**Log: maximum atomic spin moment of TiTaO4 (Cmmm) as a function of thickness of a film with (010) faces**

Goal: a maximum atomic spin moment of 0.593 μB for TiTaO4 (Cmmm), within 0.008 μB, by tuning the thickness of a film with (010) faces. Calculations: PBE in VASP 6.6.1. My runs have to be done at one of 3.4, 6.8, 10.2 and 13.6 Å.

First setting tried: 13.6 Å. Result: 0.574 μB. My starting point was already at the end of the range, and the result there was too low. That leaves only one direction to go, so the next run was 6.8 Å, which gave 0.741 μB.

The results at 6.8 Å and 13.6 Å bracket the target. I ran 10.2 Å between them and got 0.595 μB. That matches 0.593 μB within tolerance. Done.